Finding the isotropic strain that gives WO3 (P4/nmm) the wanted band gap

This entry searches for the isotropic strain at which the band gap of WO3 (P4/nmm) is 0.57 eV, allowing 0.01 eV. PBE calculations in the unnamed plane-wave code supply the values. The setup allows runs at -2.67, -0.7, 0 and +1.72 %, with no settings in between or beyond these.

At 0 % the result is 0.62 eV. The value is too high, but one point does not show the direction. I try -0.7 % next, which gives 0.63 eV. Wrong direction. The run at +1.72 %, on the other side, gives 0.57 eV. The result is within the tolerance, so no further runs are needed. The search took three runs in total.